Goal: a band gap of 5.28 eV, within 0.20 eV. Candidates: 9 crystals with the rock-salt structure. Method: PBE+D3(BJ) in VASP 6.6.1, one candidate per run. The structures used here come from an earlier relaxation with PBEsol.

The mean atomic mass is already known for each candidate. The table lists it.

<table>
<tr><th>candidate</th><th>mean atomic mass (u)</th></tr>
<tr><td>KF</td><td>29.05</td></tr>
<tr><td>CsI</td><td>129.91</td></tr>
<tr><td>KCl</td><td>37.27</td></tr>
<tr><td>ZnO</td><td>40.69</td></tr>
<tr><td>RbF</td><td>52.23</td></tr>
<tr><td>CsCl</td><td>84.18</td></tr>
<tr><td>CdSe</td><td>95.69</td></tr>
<tr><td>CdO</td><td>64.20</td></tr>
<tr><td>AgCl</td><td>71.66</td></tr>
</table>

Earlier results for crystals with the rock-salt structure show that a higher mean atomic mass mostly goes with a smaller band gap. This guides the choice. The search begins with CdO, which gives 0.00 eV. This is too low. So the next crystal should have a lower mean atomic mass. We take KF, with mean atomic mass 29.05 u. It gives 6.28 eV. A straight line through the last two results puts the target at a mean atomic mass of about 34.65 u. Of the remaining candidates, KCl comes nearest (37.27 u). It gives 5.30 eV. That matches the target. The search stops here.